The aim is the biaxial strain in the (010) plane at which Hf2Ti3B2C3 (Cm) has a density of 8.005 g/cm³, within 0.010 g/cm³. Runs with PBE in GPAW are used to find it. The available settings are limited to -1, -0.5, 0, +0.5 and +1 %.

Starting at 0 % gives a value of 7.872 g/cm³. It is known that stretching a crystal usually lowers its density. The value so far being too low, -0.5 % was chosen next and gave 7.935 g/cm³. A straight line through the last two runs reaches the target at about -1.06 %. The nearest available setting, -1 %, gives 7.999 g/cm³. The target of 8.005 g/cm³ is met within the tolerance, and the search is complete.

The table below lists all runs described above, in the order in which they were made.

| strain (%) | density (g/cm³) |
|---|---|
| 0 | 7.872 |
| -0.5 | 7.935 |
| -1 | 7.999 |